The question here is which pressure brings the mean nearest-neighbour distance of AlSb (zinc blende) to 2.610 Å, with a tolerance of 0.005 Å. The runs were done with PET-OMat-S+D3(BJ) in UPET. Runs are possible only at the following settings: 0, 2, 4 and 8 GPa.

Starting at 0 GPa, we get 2.665 Å.

So far the result is too high, and pressure usually brings the atoms closer together. That points to 2 GPa as the next setting. It gives 2.635 Å.

A straight line through the last two runs reaches the target at about 3.7 GPa. The nearest available setting is 4 GPa, which gives 2.609 Å.

This is within the tolerance, so the search ends here.